Screening crystals of space group P4/mmm that contain tungsten for a chosen mean nearest-neighbour distance

We have 17 crystals of space group P4/mmm that contain tungsten, and we want the one whose mean nearest-neighbour distance comes to 2.8201 Å, give or take 0.0300 Å. Each candidate gets its own PBE calculation in VASP.

The mean atomic mass is known for each crystal on the list:

```
candidate,mean atomic mass (u)
Cs2WCl2F4,66.3
WMoSi4,65.4
RhW,143.4
CuW,123.7
TiAl5CoW,53.2
AlW,105.4
TiAl2W,71.4
W2SiN,102.4
HfWSi2,104.6
Ta2IrW,184.5
Ta2W,181.9
WSnO4,61.1
AlCo2W,82.2
Ta4Co2WMo,140.2
WMoS6,59.0
TiWN2,64.9
Al5CuWMo,59.8
```

Earlier results for crystals of space group P4/mmm that contain tungsten show that those with a higher mean atomic mass mostly have a larger mean nearest-neighbour distance, and we use this to guide the choice.

We start with TiAl2W, and its mean nearest-neighbour distance comes out as 2.7625 Å.

As the result falls short of the target, AlCo2W, with a higher mean atomic mass of 82.2 u, is calculated next and gives 2.5503 Å.

That went the wrong way: AlCo2W took us away from the target. The mean atomic mass is only a rough guide. With the value below the target, Ta4Co2WMo is tried next for its higher mean atomic mass of 140.2 u. The result is 2.7372 Å.

With the value below the target, Ta2W is tried next for its higher mean atomic mass of 181.9 u. The result is 2.8106 Å.

That settles it: this is the crystal we were looking for, found after four runs.